## Searching among crystals that contain boron for a chosen minimum direct gap

Which of 11 crystals that contain boron has a minimum direct gap of 4.74 eV, within 0.30 eV? The minimum direct gap is calculated with PBEsol in the unnamed plane-wave code, one candidate at a time. Each candidate's volume per atom is known from earlier work of this kind and is shown in the following table.

```
candidate    structure  volume per atom (Å³)
BAs           P4_2/mnm                  14.3
BAs           wurtzite                  13.5
BaZnBO3F           P-6                  13.4
Al3BC         P6_3/mmc                  12.1
BN         zinc blende                   5.9
BN            P4_2/mnm                   6.1
BAs        zinc blende                  13.6
MgB2C2            Pnnm                   9.2
BN            wurtzite                   5.9
B6P               R-3m                   8.7
BN               Pm-3n                   7.2
```

The choice of candidates is guided by a trend seen in earlier results for crystals that contain boron, in which a larger volume per atom is mostly accompanied by a smaller minimum direct gap.

For BAs (zinc blende), the first crystal examined, the result is 3.25 eV. The last result lies below the target, which points to a crystal with a smaller volume per atom. Al3BC, at 12.1 Å³, produces 1.61 eV. The outcome for Al3BC runs against the rule of thumb and takes the value away from the target. Other factors besides the volume per atom must play a part, and the search continues. Since the value is too low, the next candidate should have a smaller volume per atom. B6P, with 8.7 Å³, gives 2.42 eV. With the value below the target, BN (zinc blende) is chosen for its smaller volume per atom of 5.9 Å³. Its result is 8.81 eV. Linear estimation gives a volume per atom of about 7.7 Å³ for the target. Among the candidates left, BN (Pm-3n) lies nearest at 7.2 Å³, and its result is 4.82 eV. This crystal is therefore the one sought, and the search ends here.